Search for the pressure that gives MgS (rock salt) a target density

At which pressure does MgS (rock salt) have a density of 2.632 g/cm³? A deviation of up to 0.010 g/cm³ is accepted. The search uses PBE calculations run in VASP. Runs are possible only at the following settings: 0, 2.5, 5 and 10 GPa.

At 5 GPa, the first run gives 2.787 g/cm³. The last result was too high. It follows from physics that pressure raises the density. The search accordingly proceeds to 2.5 GPa. The run gives 2.711 g/cm³. A straight line through the last two runs reaches the target at about -0.1 GPa. The nearest available setting is 0 GPa. It gives 2.627 g/cm³. The tolerance is met. The search concludes with three runs in total.

All runs from this protocol are collected in the following table. They appear in the order of execution.

```
pressure (GPa)  density (g/cm³)
5                         2.787
2.5                       2.711
0                         2.627
```